Our target is an ionisation energy of 4.88 eV, within 0.07 eV, among 9 films with (110) faces. Candidates are calculated one at a time with r2SCAN in GPAW. Before the calculations reported here, each structure was relaxed with PBE.

For reference, the table below lists the band gap of each candidate, taken from earlier calculations.

```
candidate       crystal structure                     film  band gap (eV)
GaCuTe2(110)                I-42d                    4.3 Å           1.40
AlAs(110)             zinc blende                   16.2 Å           1.36
SiSe2(110)                  I-42d                   10.0 Å           2.25
InCuTe2(110)                I-42d                    4.5 Å           1.12
Si(110)                      Ia-3          7.1 Å, H-capped           1.33
SiGeSn2(110)                 C2/m         12.2 Å, H-capped           1.06
SiC(110)              zinc blende         12.4 Å, H-capped           2.22
Ga5Sb2As3(110)                  –  10 Å, Sb at the surface           0.64
BeS(110)              zinc blende                   12.1 Å           3.21
```

Earlier results for films with (110) faces show that those with a larger band gap mostly have a higher ionisation energy, and we use this to guide the choice among them. For GaCuTe2(110), the first candidate, we obtain 5.16 eV. Being above the target, this calls for a candidate with a smaller band gap. SiGeSn2(110), at 1.06 eV, gives 4.90 eV. The result falls within the tolerance, so this is the crystal the search was after.